To find the biaxial strain in the (001) plane that brings the maximum atomic spin moment of NaFeO2 (C2/m) to 3.610 μB (within 0.003 μB), I ran a series of PBEsol calculations in Quantum ESPRESSO 7.5. The only settings I can do runs at are -2, -1, 0, +1 and +2 %.

I started at −1 % and got 3.533 μB.

The value is below the target, and with a single point I can't tell the direction, so I tried 0 % next, which gives 3.604 μB.

Right direction, not far enough. Going on to +1 % gives 3.617 μB.

So the search ends without a match. The neighbours 0 % and +1 % straddle 3.610 μB, and neither is close enough. I would report 0 %, which gave 3.604 μB, and note that a linear estimate places the target near +0.5 %.